Calculations with SevenNet-l3i5 in SevenNet 0.13.0 are used to find at which biaxial strain in the (001) plane the strain normal to the plane of LiAgCl2 (Pmn2_1) comes to -1.3 %, within 0.1 %. Runs could be performed at -1, -0.5, +0.5 and +1 % and at no other settings.

The first run, at -0.5 %, gives 0.6 %. Here the value was too high, and a crystal that is stretched in a plane usually gets thinner across it. The next setting chosen on that basis was +0.5 %, giving -0.6 %.

The last two runs, joined by a straight line, point to about +1.08 %. The closest available setting, +1 %, gives -1.3 %. Since this is within the tolerance of the target value, the search was complete after three runs.